**Target band gap within crystals of space group R3m**

Calculations with PBEsol in GPAW 26.7.0, one candidate at a time, look for a band gap of 4.28 eV within 0.10 eV among 10 crystals of space group R3m.

Each candidate's formation energy is already known from earlier calculations:

| candidate | formation energy (eV/atom) |
|---|---|
| LiFe6Ge3Sn | -0.134 |
| Cs2TiBr3Cl3 | -1.819 |
| CoNiSi3Ge | -0.432 |
| Cs3LuBr3Cl3 | -2.068 |
| GaInAsP | -0.268 |
| NaPCO | -0.454 |
| NaVS2 | -1.044 |
| YAgSO | -1.762 |
| ScGe3H3O6 | -1.392 |
| BaHfPCl | -1.233 |

Among crystals of space group R3m, those with a higher formation energy have mostly had a smaller band gap in earlier results, which guides the search. GaInAsP first. Its band gap comes out as 0.31 eV. Below the target, so a lower formation energy is tried next. Cs3LuBr3Cl3, at -2.068 eV/atom, gives 4.35 eV. Match found after two runs: this crystal meets 4.28 eV within tolerance.